Minimum direct gap across a set of crystals that contain aluminium

The aim is to find, among 11 crystals that contain aluminium, one with a minimum direct gap of 1.440 eV within 0.100 eV. Candidates are calculated one after the other with PBEsol in GPAW. The geometries were taken from an earlier relaxation with PBE. The known mean atomic mass of the candidates is as follows.

```
candidate  structure  mean atomic mass (u)
YAlGaN3           Cm                    38
Y3Al2BN6        P3m1                    35
Y3AlO6            R3                    39
Al2GaAsP2       Imm2                    43
Al2GaAs3       I-4m2                    58
Al2GaInO6         R3                    33
BaZrAl2O6      I-42m                    38
LaScAl2O6      P-3m1                    33
AlInO3           R32                    38
Al2O3           R-3c                    20
ScAl2BiO6         R3                    40
```

Among crystals that contain aluminium, a higher mean atomic mass has mostly gone with a smaller minimum direct gap in earlier results, and the search uses this as a guide.

For the first candidate, AlInO3, the minimum direct gap comes out as 2.528 eV. This lies above the target. With its higher mean atomic mass of 43 u, Al2GaAsP2 is calculated next and gives 1.486 eV. The crystal matches the target value 1.440 eV within the tolerance, which ends the search.